# Crystals that contain tellurium: selection of a crystal with a given effective hole mass

A crystal with an effective hole mass of 0.632 mₑ, within a tolerance of 0.070 mₑ, is sought among 11 crystals that contain tellurium. Calculations are performed one crystal at a time, with LDA in GPAW 26.7.0. Prior to these calculations, the structures had been relaxed using rev-vdW-DF2. The band gap of each candidate is known from earlier calculations and is listed below.

```
candidate	structure	band gap (eV)
W2Mo2Te7S	Pm	0.633
Ge8Te3Se4S	Pm	0.419
Ge7SnTe3Se5	Pm	0.341
Ge4TeSe3	P4mm	0.348
YGeSb3Te7	P3m1	0.388
W4Te3Se5	Pm	0.806
AgBiTeCl2	Cmcm	1.498
GeBiSbTe4	P2_1/m	0.373
Mo2Te3Se	P3m1	0.547
MoTeSe	Pmmn	0.715
MoTeSe	P-3m1	0.396
```

In earlier results for crystals that contain tellurium, the band gap and the effective hole mass mostly rise together: a larger band gap goes with a larger effective hole mass. This trend is used in selecting the next candidate.

Starting with Ge7SnTe3Se5, a value of 0.307 mₑ was obtained.

To bring the value up, the next pick had a larger band gap. It was Ge8Te3Se4S, whose band gap was 0.419 eV, and the result was 0.337 mₑ.

As the last result is too low, Mo2Te3Se, with a larger band gap (0.547 eV), was calculated next and gave 1.762 mₑ.

After three runs, the search was concluded. According to the guiding rule and the values computed so far, a suitable crystal would be expected to have a band gap in the range from 0.419 eV to 0.547 eV. None of the remaining candidates lies in this range. Of the crystals examined, Ge8Te3Se4S came closest, with 0.337 mₑ.